This entry records the search for a crystal, among 12 crystals of three elements, with a minimum direct gap of 1.1 eV, within 0.1 eV. The minimum direct gap is calculated with PBE in GPAW, one candidate at a time. All structures used here were previously relaxed with PBEsol.

The table below gives the known mean atomic mass for every candidate.

```
candidate  structure  mean atomic mass (u)
SiGeO4        P2_1/c                  27.5
Mg5ZnO6         Cmmm                  23.6
Ba2ZrO4       I4/mmm                  61.4
Ag2PdBr4      P4/mmm                  91.7
Ba4As2O       I4/mmm                 102.2
Si3GeC4           Cm                  25.6
LuTaO4         P-4m2                  70.0
BiVO4         P4/nbm                  54.0
CaMg3H8         Immm                  10.1
Ga3NO3        P6_3/m                  38.7
NaTaO3           R-3                  50.4
Zr3GeO8         Cmmm                  39.5
```

Among crystals of three elements, earlier results indicate that a higher mean atomic mass mostly goes with a smaller minimum direct gap. The choice of candidates follows this trend.

Ga3NO3 is taken as the starting candidate, and its minimum direct gap is found to be 0.2 eV. Too low. The search turns to Mg5ZnO6, whose mean atomic mass of 23.6 u is lower, and finds 3.9 eV. That is too high, so the next candidate has a higher mean atomic mass: SiGeO4, at 27.5 u. It gives 3.0 eV. After three runs, the search is closed without a result. The rule used to select candidates, taken together with the values already computed, places the required mean atomic mass between 27.5 u and 38.7 u. No untried candidate lies in this range. Of the crystals examined, Ga3NO3 came nearest, with 0.2 eV.